The question is at which pressure the volume per atom of ScInN2 (R-3m) reaches 11.94 Å³. A tolerance of 0.03 Å³ is allowed. Calculations with SevenNet-l3i5 in SevenNet answer it. The available settings are 0, 2, 4, 6 and 8 GPa. No others can be used.

The first run is at 0 GPa. It gives 12.34 Å³. The value so far is too high. We know that pressure lowers the volume per atom. The next setting is therefore 2 GPa. It gives 12.20 Å³.

A linear estimate puts the target at about 5.7 GPa. The closest setting we can use is 6 GPa. This yields 11.94 Å³. This is within the tolerance. The search ends.